For Na (hcp), the lattice parameter c should come to 5.133 Å, within 0.030 Å. Calculations with r2SCAN in VASP determine the share of Na replaced by Mg needed. Calculations are available only at the following settings: 0, 16.7, 66.7, 83.3 and 100 %.

At 83.3 %, the result is 5.224 Å. This is too high, and one run does not show which way to go. A second run at 16.7 % gives 5.891 Å.

A straight line through the last two runs reaches the target at about 92 %. The nearest available setting is 100 %, which gives 5.139 Å. The result is close enough to the target of 5.133 Å, and the search stops here.

Each run mentioned so far appears in the table below, listed in the order of calculation.

| share replaced (%) | c (Å) |
|---|---|
| 83.3 | 5.224 |
| 16.7 | 5.891 |
| 100 | 5.139 |